Of 10 crystals of two elements, the one whose maximum zone-centre phonon frequency without LO shift equals 160.2 cm⁻¹ to within 20.0 cm⁻¹ is to be identified. Calculations are done singly, with PBEsol using VASP. For each candidate, the mean nearest-neighbour distance is available from earlier work and is summarised here.

```
candidate,mean nearest-neighbour distance (Å)
SiO2 (P6_522),1.611
LaCu (Pnma),2.756
TaCu3 (Cu3Au type),2.663
In2Rh (I4/mcm),2.750
NiMo3 (Cu3Au type),2.709
Ni3Ag (Cmmm),2.563
GeC (zinc blende),1.976
NbPt (Pmma),2.768
Ag2Se (Cmcm),2.533
HgO (wurtzite),2.227
```

In earlier work on crystals of two elements, crystals with a larger mean nearest-neighbour distance have mostly shown a lower maximum zone-centre phonon frequency without LO shift. The next candidate is chosen with this in mind.

The first calculation, for GeC, yielded 660.4 cm⁻¹. As the value is too high, the search moved to a larger mean nearest-neighbour distance, choosing Ag2Se (2.533 Å). The calculation gave 228.3 cm⁻¹. A linear estimate from the last two results placed the target at a mean nearest-neighbour distance of about 2.621 Å. The nearest candidate left was TaCu3 (2.663 Å), which gave 179.0 cm⁻¹. This identifies the crystal in question, and no further candidates were examined.